## Which of the crystals that contain selenium has the minimum direct gap we are after?

Using LDA (VWN) in FLEUR, we look for a crystal with a minimum direct gap of 0.8 eV, within 0.1 eV, among 12 crystals that contain selenium. The candidates are calculated one by one. The atomic positions and cell shapes were relaxed with PBEsol first.

The following table gives the known mean atomic mass for each candidate.

| candidate | mean atomic mass (u) |
|---|---|
| KNaSe (P4/nmm) | 47.0 |
| Zn2CdTeSe2 (P3m1) | 88.1 |
| MgZn2Se3 (P3m1) | 65.3 |
| CdCuAgSiSe4 (I-4) | 78.5 |
| ZnCd2SeS2 (I-4m2) | 72.2 |
| LaCuSeO (P4/nmm) | 74.4 |
| Mg3CdSe2S2 (Cmm2) | 50.9 |
| Zn2TeSe (R3m) | 84.3 |
| Ga4SeS3 (Pm) | 56.8 |
| ZnCd3Se4 (P-43m) | 89.8 |
| ZnCd2SeS2 (Imm2) | 72.2 |
| Pb7Se3S4 (R-3m) | 129.7 |

To choose the next candidate, we use a trend seen in earlier results for crystals that contain selenium: those with a higher mean atomic mass mostly have a smaller minimum direct gap. Our first run is for MgZn2Se3, which gives 1.3 eV. The value is too high, so we choose CdCuAgSiSe4, which has a higher mean atomic mass of 78.5 u. The calculation gives 0.1 eV. The result is below the target. We therefore pick a crystal with a lower mean atomic mass, ZnCd2SeS2 (I-4m2) (72.2 u), and get 0.8 eV. This lies within the tolerance of the target, so we have found our crystal.